## Setting the shear modulus of AlNi3 (Cu3Au type) through the choice of share of Ni replaced by Pt

For AlNi3 (Cu3Au type), the share of Ni replaced by Pt giving a shear modulus of 97.57 GPa within 0.60 GPa is located with PBEsol calculations in the unnamed code. Runs exist for 0, 16.7, 50, 83.3 and 100 % and for no other setting.

The calculation at 0 % comes first and gives 95.94 GPa. The first run, at the limit of the available settings, gave too low a value. Only the settings on one side are left, and 16.7 % is tried next: 97.38 GPa. This lies within tolerance, so the search stops after two runs.